Biaxial strain in the (001) plane and the density of CrMo5N6 (C2/m)

At which biaxial strain in the (001) plane does the density of CrMo5N6 (C2/m) reach 8.76 g/cm³, within 0.02 g/cm³? This is answered by calculations with SevenNet-0 in SevenNet. Calculations are available only at the following settings: -3, -2, -1 and 0 %.

At 0 %, the starting point, the result is 8.54 g/cm³.
Result so far: too low. Physical basis for the next step: stretching a crystal usually lowers its density. Next setting: -1 %, giving 8.65 g/cm³.
A straight line through the last two runs reaches the target at about -2.0 %. The nearest available setting is -2 %, which gives 8.76 g/cm³.
This meets the target of 8.76 g/cm³ within the tolerance. The search is complete.

The table that follows summarizes every run above, ordered as performed.

```
strain (%)  density (g/cm³)
0                      8.54
-1                     8.65
-2                     8.76
```